The question is which share of N replaced by P brings the Debye temperature of WN2 (P-6m2) to 552.1 K, within 10.0 K. Calculations with PET-OMat-S in UPET answer it. The set of possible settings is limited to 0, 25, 50, 75 and 100 %.

At 75 %, the first result is 420.8 K. The value falls short of the target. One run cannot show which way to go. A second run at 50 % gives 522.4 K.

The value improved but still misses the target. The search moves on to 0 % and gets 652.8 K. Results at 0 % and 50 % enclose the target. The search moves to 25 %, which gives 554.2 K. The result lies within the tolerance. No further runs are needed.